At which strain along [0001] under uniaxial stress does the volume per atom of CoIr2Ru2 (R3m) reach 13.871 Å³, within 0.020 Å³? PET-OMat-S calculations in UPET are used to find out. Runs are available only at 0, +1.5, +3 and +4.5 %.

The search starts at 0 %, where the value is 13.604 Å³. Because stretching a crystal usually gives it more volume, a value that is too low calls for a move toward +1.5 %. That run gives 13.742 Å³.

From the last two runs, a straight line places the target at roughly +2.9 %, so the nearest available setting, +3 %, is run next and gives 13.884 Å³. The search is complete after three runs, since this value is within the tolerance.